For Ba3In2O6 (I4/mmm), the biaxial strain in the (100) plane is varied until the density reaches 6.553 g/cm³, within 0.009 g/cm³. Each value comes from PBEsol in the unnamed plane-wave code. Settings available for runs: -2.4, -1.6, -0.8 and 0 %. Intermediate values are not covered.

The search begins at -2.4 %, with a result of 6.676 g/cm³. So far the result is too high. It is known that stretching a crystal usually lowers its density, so -0.8 % is the next setting to try. It gives 6.573 g/cm³. This moves toward the target without reaching it. Going on to 0 % gives 6.527 g/cm³. The closest result is 6.573 g/cm³ for -0.8 %, which is still outside the tolerance. Its neighbour setting gives a result on the other side of 6.553 g/cm³, so the target lies between -0.8 % and 0 %. A straight line through both results crosses the target at about -0.45 %.